We search for the strain along [100] under uniaxial stress at which the transverse strain of CdGe2SnO7 (C2) reaches -0.395 % within 0.070 %, computing each run with MACE-MPA-0 in MACE. We restrict the calculations to the settings -2, -1, +1 and +2 %, since the setup admits no others.

At +2 %, the first calculation yields -0.709 %. The current value is too low. Since a crystal that is stretched in one direction usually shrinks across it, the search moves to +1 %, which gives -0.359 %. That meets the tolerance, so no further run is needed.